# Search among crystals that contain barium for a given maximum zone-centre phonon frequency without LO shift

One candidate at a time, PBEsol calculations in the unnamed code are used to find which of 11 crystals that contain barium reaches a maximum zone-centre phonon frequency without LO shift of 779 cm⁻¹, to within 20 cm⁻¹.

For reference, the volume per atom of each candidate, known from previous calculations, is tabulated here.

| candidate | volume per atom (Å³) |
|---|---|
| BaF2 (P-62m) | 17.29 |
| Ba3In2Cl2O5 (I4/mmm) | 18.51 |
| Ba2ScAl3O8 (P3) | 15.55 |
| Ba2ZrGeO6 (Fm-3m) | 13.06 |
| Ba6Pt5O15 (R32) | 15.28 |
| Ba2ZrTiO6 (Amm2) | 13.80 |
| Ba2LaTaO6 (R-3) | 15.85 |
| Ba2ZrRuO6 (Fm-3m) | 13.47 |
| BaAlGe (P-6m2) | 27.48 |
| Ba3MoO6 (C2/m) | 16.46 |
| Ba2TiSnO6 (Fm-3m) | 13.23 |

Earlier results for crystals that contain barium show that those with a larger volume per atom mostly have a lower maximum zone-centre phonon frequency without LO shift. This trend, which holds for crystals that contain barium, was used to guide the choice.

Starting with Ba3MoO6, a maximum zone-centre phonon frequency without LO shift of 747 cm⁻¹ is obtained. The value falls short of the target. A smaller volume per atom is chosen, that of Ba2ScAl3O8 (15.55 Å³), giving 950 cm⁻¹. A straight line through the last two results puts the target at a volume per atom of about 16.32 Å³. Of those left, Ba2LaTaO6 comes nearest (15.85 Å³) and gives 773 cm⁻¹. This matches the target within the tolerance, and the search ends with this crystal.